### Adjustment of the lattice parameter a of TiSiO4 (F-43m) by variation of the pressure

It is to be determined at which pressure a lattice parameter a of 7.702 Å ± 0.006 Å is obtained for TiSiO4 (F-43m). Rigid-ion Morse calculations are run in LAMMPS 22 Jul 2025 for this. Runs can be performed at the following settings only: 0, 1.5, 3 and 6 GPa.

A starting run at 1.5 GPa yields 7.797 Å.

Because pressure usually shortens the lattice parameters, a value that is too high indicates on which side the next setting should lie. The setting 3 GPa was taken and yielded 7.764 Å.

Linear estimation from the last two runs points to about 5.8 GPa, so 6 GPa is used as the nearest setting. This yields 7.703 Å.

Since the tolerance is satisfied, the search stops at this point, after three runs.